Which of 8 films that contain tin has an ionisation energy of 9.24 eV, within 0.20 eV? The ionisation energy is calculated for one candidate at a time with HSE06@PBE in GPAW 26.7.0. Before these calculations, the structures had been relaxed with PBEsol, which is a different method. Earlier calculations give the band gap of each candidate, as listed below.

```
candidate	crystal structure	film	band gap (eV)
SrMoSnO6(11-20)	P312	8.0 Å	3.37
Cs2SnF6(11-20)	P-3m1	6.3 Å	7.71
GeSnN2(010)	Ima2	11.5 Å	1.19
Si3Sn(11-20)	R3m	6.0 Å, H-capped	2.08
SnPbTeSe(11-20)	R3m	4.4 Å	1.51
SrSnS2(110)	–	8 Å, Sn at the surface	1.76
SnS2(110)	I-42d	12.2 Å	2.58
Si2Sn(010)	Imm2	12.3 Å, H-capped	1.16
```

The choice is guided by earlier results for films that contain tin. In these, the crystals with a larger band gap mostly also have a higher ionisation energy. The first calculation is for SrSnS2(110) and gives 5.65 eV. Too low. Following the rule of thumb, we pick SrMoSnO6(11-20), with a larger band gap of 3.37 eV. The result is 8.42 eV. The result is below the target. The next choice is a crystal with a larger band gap: Cs2SnF6(11-20), at 7.71 eV. It gives 9.53 eV. No crystal was found. To see why the search stops, compare two facts. First, the results so far and the search rule require a band gap between 3.37 eV and 7.71 eV. Second, none of the candidates not yet tried lies in that range. The result nearest to the range was 9.53 eV, for Cs2SnF6(11-20).